**Matching a target band gap within crystals that contain oxygen**

The study searches 12 crystals that contain oxygen for one with a band gap of 1.157 eV, within 0.200 eV. We compute the band gap for one candidate after another, using PBEsol in FLEUR. The crystal structures stem from an earlier PBE+D3(BJ) relaxation.

Each candidate comes with a known mean atomic mass, listed below.

| candidate | mean atomic mass (u) |
|---|---|
| ZnO (P4_2/mnm) | 40.69 |
| InHgO2 (P4mm) | 86.85 |
| Au2Hg2O5 (P-3m1) | 97.23 |
| AuO2 (rutile) | 76.32 |
| ZnO (rock salt) | 40.69 |
| Cd2Au2O5 (P-3m1) | 77.64 |
| ZrO2 (CdI2 type) | 41.07 |
| WMoO4 (P-6m2) | 57.30 |
| Tl2O (R-3m) | 141.59 |
| HfO2 (CdI2 type) | 70.16 |
| CuSnO2 (P4/nmm) | 53.56 |
| ZnSnO2 (I4mm) | 54.02 |

Among crystals that contain oxygen, a higher mean atomic mass mostly goes with a smaller band gap, according to earlier results. The search uses this to pick the next candidate.

We begin with WMoO4, which gives 0.443 eV. Since the value lies below the target, we choose a lower mean atomic mass and calculate ZrO2 (41.07 u), which gives 3.890 eV. A linear estimate from the last two results suggests a mean atomic mass of about 53.94 u. Among those left, ZnSnO2 is closest with 54.02 u. Its result is 1.120 eV. That meets the target of 1.157 eV: ZnSnO2 gives 1.120 eV, after three runs in total.